# Substitution energy across point defects in crystals that contain germanium: search for a target value

The goal is a substitution energy of 1.06 eV, with a tolerance of 0.04 eV. We go through 9 point defects in crystals that contain germanium one at a time and calculate the substitution energy with r2SCAN in the unnamed plane-wave code. Earlier calculations give the change in volume per atom of each candidate, as listed below.

```
candidate    crystal structure                      defect  change in volume (%)
Ge3C                       R3m  Sb-doped, cell of 48 atoms                 1.294
Co2Ni2Si7Ge               Fmm2  As-doped, cell of 24 atoms                 1.705
Si2GeC                    P3m1  As-doped, cell of 36 atoms                 0.225
Ge7Sn                     Amm2  Tl-doped, cell of 32 atoms                 0.277
MgGeO3                     R-3  Ag-doped, cell of 40 atoms                 2.174
PdPt3Si2Ge2                 Pm  Ga-doped, cell of 32 atoms                 0.188
Ge15Sn                    P3m1  Sb-doped, cell of 48 atoms                 1.431
Si2GeSn                    R3m  Al-doped, cell of 28 atoms                 0.533
WSiGe                     Amm2  In-doped, cell of 24 atoms                 1.945
```

For point defects in crystals that contain germanium, earlier results indicate that the change in volume per atom and the substitution energy mostly rise together. The search therefore picks candidates by their change in volume per atom.

For the first candidate, As-doped Si2GeC, the calculation yields a substitution energy of 0.04 eV. Too low, so we turn to Al-doped Si2GeSn, whose change in volume per atom of 0.533 % is larger. It gives 0.47 eV. To bring the result up toward the target, we choose a larger change in volume per atom: Sb-doped Ge3C with 1.294 %, giving 0.77 eV. From a straight line through the two latest points, the target lies at a change in volume per atom of about 2.030 %. Among the rest, In-doped WSiGe with 1.945 % is closest. It returns 1.06 eV. This meets the target of 1.06 eV, and the search stops after four runs.